Among 11 crystals that contain arsenic, which one has a band gap of 1.3 eV, to within 0.1 eV? Each candidate is calculated in turn with PBEsol, using CP2K. The geometries come from an earlier relaxation with PBE.

We already know the mean atomic mass of all the candidates. The values are listed below.

| candidate | mean atomic mass (u) |
|---|---|
| Al5Sb4As (Imm2) | 70 |
| Ga5Sb4As (Imm2) | 91 |
| Al3Ga2As3P2 (Imm2) | 51 |
| AlGa5As6 (C222) | 69 |
| Mg6BiSbAs2 (Ama2) | 63 |
| CdPt5As (P4/mmm) | 166 |
| AlGa2As3 (P3m1) | 65 |
| TaPb2AsO6 (Fm-3m) | 77 |
| NbAs2 (C2/m) | 81 |
| In5Sb4As (Imm2) | 114 |
| Zr10Al3As3 (P-62m) | 76 |

Earlier results for crystals that contain arsenic show that those with a higher mean atomic mass mostly have a smaller band gap, and we use this to guide the choice. For Ga5Sb4As, the first candidate, the calculated band gap is 0.0 eV. To bring the value up, we pick a crystal with a lower mean atomic mass: Al3Ga2As3P2, at 51 u. This gives 1.3 eV. As this falls within the tolerance, the search ends with this crystal, after two runs in total.